Here, 8 point defects in crystals that contain nitrogen are candidates. One of them should have a substitution energy of 1.6 eV, within 0.2 eV. The candidates are calculated one by one with PET-OMat-S, using UPET. For each candidate, change in volume per atom has already been calculated. The results are given in the table.

| candidate | crystal structure | defect | change in volume (%) |
|---|---|---|---|
| Hf2Nb2CN3 | Pm | Ta-doped, cell of 32 atoms | −0.22 |
| NbMoN2 | Pmm2 | Hf-doped, cell of 32 atoms | 0.38 |
| Ge3N4 | I-43d | In-doped, cell of 28 atoms | 3.35 |
| Al3Ga3PN5 | P3m1 | Mg-doped, cell of 36 atoms | 1.24 |
| Al4GaN5 | R3m | Ge-doped, cell of 40 atoms | −0.50 |
| GaAl3N4 | P3m1 | Ge-doped, cell of 32 atoms | −0.58 |
| Zr2HfCN2 | P3m1 | Sn-doped, cell of 24 atoms | 2.14 |
| ZnCN2 | I-42d | Ge-doped, cell of 32 atoms | 4.72 |

The choice is guided by earlier results for point defects in crystals that contain nitrogen. In these, a larger change in volume per atom mostly went with a higher substitution energy.

A first calculation is made for Ge-doped Al4GaN5. It gives 0.8 eV. The result is too low. A larger change in volume per atom is therefore sought. Hf-doped NbMoN2 is chosen (0.38 %), and it gives −1.2 eV. For Hf-doped NbMoN2, the value moved the wrong way. The change in volume per atom is therefore not the only factor. The search goes on. Since the value falls short of the target, In-doped Ge3N4 follows, with a larger change in volume per atom (3.35 %) and a result of 1.7 eV. The target of 1.6 eV is met by this crystal. The search stops here.